Matching a desired volume per atom within crystals of space group Fd-3m

Using the chgnet package at the CHGNet 0.3.0 level, we calculate the volume per atom of 14 crystals of space group Fd-3m one at a time until a value of 13.527 Å³, within 0.900 Å³, is found.

The candidates and their known values of the mean atomic mass are given in the following table.

```
candidate  mean atomic mass (u)
LiCd                         60
Hf3N4                        84
Cu3O4                        36
CsSb2Se6                     94
Ge3N4                        39
La2Ti2O7                     44
Si3N4                        20
SnS2                         61
KAlO2                        25
SiO2                         20
Co3O4                        34
HfTe2                       145
Co                           59
Cu                           64
```

Previous results for crystals of space group Fd-3m reveal a positive correlation: those with a higher mean atomic mass mostly exhibit a larger volume per atom. This informs the order of evaluation. Cu is calculated first and gives 12.453 Å³. As this falls short of the target, a crystal with a higher mean atomic mass is chosen next: Hf3N4, with 84 u, which gives 13.381 Å³. The result agrees with 13.527 Å³ within the tolerance, so this crystal is the one sought.